Target: a density of 5.376 g/cm³ for NaNbSb2O6 (P4mm), within 0.010 g/cm³. Setting varied: pressure. Method: PBE+D3(BJ) in GPAW. Values are available at 0, 1, 2 and 4 GPa. Other settings have no entries.

First run: at 0 GPa, 5.246 g/cm³. The value so far is too low. Since pressure raises the density, the next run uses 1 GPa. It gives 5.312 g/cm³. The last two runs give a linear estimate of about 2.0 GPa. The next run is at 2 GPa, the nearest available setting. It gives 5.374 g/cm³. This is close enough to 5.376 g/cm³. The search is complete.